## Locating the pressure at which Ru (hcp) attains a given product of resistivity and mean free path

For Ru (hcp), the question is which pressure brings the product of resistivity and mean free path to 4.53 ×10⁻¹⁶ Ω m², within 0.01 ×10⁻¹⁶ Ω m². This is answered by calculations with r2SCAN in the unnamed plane-wave code. Runs are limited to 0, 4, 8, 12 and 16 GPa, and no intermediate settings are available.

The first run, at 0 GPa, gives 4.61 ×10⁻¹⁶ Ω m². At the extreme setting used first, the value was too high. Settings on one side are therefore the only ones left, and 4 GPa was tried next. It gave 4.57 ×10⁻¹⁶ Ω m².

The last two results define a straight line that meets the target at about 8.0 GPa. At 8 GPa, the nearest setting available, the value is 4.53 ×10⁻¹⁶ Ω m². The result of 4.53 ×10⁻¹⁶ Ω m² at 8 GPa is within the tolerance, which completes the search after three runs.